We searched for the pressure that brings the lattice parameter b of Sc6InN7 (Immm) to 4.442 Å within 0.004 Å, calculating each setting with LDA in VASP 6.6.1. Calculations are available only at 0, 3, 6, 9 and 12 GPa, so the answer is limited to these settings.

We started at 0 GPa, which gives 4.462 Å. It is known that pressure usually shortens the lattice parameters. As the value so far is too high, the search turned to 3 GPa, where the result was 4.443 Å. That is close enough to the target, 4.442 Å, and the search stops here after two runs.